This search asks which thickness of a film with (100) faces gives SiGeN2O (P2_1) a band gap of 3.02 eV, with a tolerance of 0.01 eV. The answer comes from a series of calculations with PBE+D3(BJ) in SIESTA. The structures used here were not relaxed with the same method but had been relaxed beforehand with PBEsol. Only 4.8, 9.6, 14.4 and 19.2 Å are available as settings for the runs, and any answer must be chosen from among them.

Our first calculation, at 14.4 Å, yields 2.99 eV.

So far the result is too low. With only one point we do not know which way the setting should move, so a second run at 19.2 Å follows, giving 3.02 eV. The result lies within the tolerance, which means the search is finished. Reaching 3.02 eV took two runs.